This entry documents a search for the pressure at which MoSi2 (I4/mmm) attains a Debye temperature of 733.6 K (tolerance 3.0 K), using PET-OMAD-S in UPET. Results exist for the settings 0, 5, 10 and 15 GPa only. Intermediate settings were not computed.

A first calculation at 0 GPa gives 693.5 K. A value that is too low at the outermost setting leaves only one direction open. This was the outcome of the first run, and the search continued with 10 GPa, which gave 734.7 K. The target is reached at 10 GPa, where the result is 734.7 K, after two runs.